The question: at which biaxial strain in the (100) plane does the volume per atom of Hf2Rh (I4/mcm) reach 18.694 Å³, within 0.020 Å³? Calculations with PET-OMAD-S in UPET 0.3.1 answer it. Only the settings -1, 0, +1 and +2 % are open to us.

First run: at 0 %, the result is 18.804 Å³.

So far the value is too high. We know that stretching a crystal usually gives it more volume. The search therefore moves to -1 %. The result is 18.693 Å³. This meets the target within the tolerance. The search took two runs.